# Selecting a crystal from crystals of four elements by its minimum direct gap

In this section I try to find which of 10 crystals of four elements has a minimum direct gap of 1.877 eV to within 0.060 eV, calculating the minimum direct gap of one candidate after another with LDA+U in SIESTA. Before these calculations, the structures of the crystals had been relaxed with a different method, PBEsol. The mean atomic mass of every candidate is already known and is listed in the table below.

```
candidate   structure  mean atomic mass (u)
HfTiSi2O8       I-4m2                    34
NaCuRe2O8         I-4                    49
AlInCu2O4        R-3m                    42
Li2TaNbO6         R-3                    38
V2AuSbO7           C2                    48
Mg4ZrSnO8        P2/m                    31
Ti2SnPb3O9       Pmm2                    65
Li2TaAsO6         R-3                    37
HfSi2GeO8       I-4m2                    36
Y2AsPO8         I-42d                    34
```

Previous results for crystals of four elements reveal a tendency for a higher mean atomic mass to accompany a smaller minimum direct gap, and the candidates were chosen with this in mind.

The first candidate is Mg4ZrSnO8, whose minimum direct gap comes out as 3.402 eV.

As this is too high, a crystal with a higher mean atomic mass was needed, so V2AuSbO7 (mean atomic mass of 48 u) came next and gave 2.013 eV.

The last two results give a straight line that reaches the target at a mean atomic mass of roughly 50 u, and NaCuRe2O8, whose mean atomic mass of 49 u is nearest among those left, gives 2.584 eV.

Contrary to the rule of thumb, the result for NaCuRe2O8 went away from the target, showing that the mean atomic mass is not all that counts, and so the search carries on. Because the last result is too high, Ti2SnPb3O9 was taken next, as its mean atomic mass of 65 u is higher, and the calculation gives 1.915 eV.

As this falls within the allowed deviation from 1.877 eV, this crystal is the one that was sought, and the search stopped here.